Search over the biaxial strain in the (11-20) plane for a specified band gap in AlIn2P3 (P3m1)

Target: a band gap of 1.745 eV for AlIn2P3 (P3m1), within 0.020 eV. The setting varied is biaxial strain in the (11-20) plane, and each run is carried out with G0W0@PBE in ABINIT 10.8.3. These calculations start from structures that had already been relaxed with PBE. Runs are possible at -1, 0, +1 and +2 % and at no other setting.

The first run, at 0 %, gives 1.690 eV. This is too low, and one run does not show which way to go, so a second run is made at +2 %. It gives 1.313 eV.

The value has moved further from the target, so the search continues on the other side, at -1 %. The result is 1.751 eV. With this value inside the tolerance, the workflow finishes. By interpolation, the setting giving exactly 1.745 eV is about -0.90 %.